Looking through crystals that contain aluminium for a suitable formation energy

There are 16 crystals that contain aluminium to choose from, and the one wanted has a formation energy of -2.6873 eV/atom, to within 0.1000 eV/atom. Its formation energy is found by calculations with PBEsol in VASP, done for one candidate after another. The following table shows the volume per atom of the candidates, which is known from earlier calculations.

| candidate | volume per atom (Å³) |
|---|---|
| TaAl2Co (I-4m2) | 14.1 |
| AlTlAsP (R3m) | 24.9 |
| RbAl6Au4 (P-6m2) | 18.4 |
| AlGa4InAs5P (Cm) | 23.2 |
| ScAlN2 (Pmmn) | 9.8 |
| AlIn4BAs6 (P3m1) | 24.9 |
| AlGa3In2Sb5As (Cm) | 29.5 |
| NbAl6W (P4/mmm) | 15.3 |
| CaHfAl2O6 (I-42m) | 9.7 |
| ScAlInN3 (P4mm) | 10.9 |
| Al2Ir (I4_1/amd) | 15.4 |
| Al6Sb2As3P (Cm) | 24.4 |
| Al2CoAg (P4/mmm) | 13.6 |
| Al2In4As3P3 (Pmm2) | 24.9 |
| Al3Ir (C2/m) | 14.5 |
| TaAl2SbO8 (P2) | 10.0 |

For crystals that contain aluminium, previous calculations suggest that a larger volume per atom usually goes together with a higher formation energy. The search made use of this trend.

The search starts with AlIn4BAs6, which gives -0.0058 eV/atom.

Since the result is above the target, a crystal with a smaller volume per atom is chosen next. This is CaHfAl2O6, whose volume per atom is 9.7 Å³, and it gives -3.1787 eV/atom.

A linear estimate points to a volume per atom of about 12.1 Å³. Among the remaining crystals, ScAlInN3 is closest (10.9 Å³). For it, -0.9417 eV/atom is found.

A straight line through the two latest results points to a volume per atom near 10.0 Å³. The remaining candidate closest to this is TaAl2SbO8 (10.0 Å³). The calculation yields -2.6174 eV/atom.

This matches the target of -2.6873 eV/atom within the tolerance, so the search among the crystals ends here.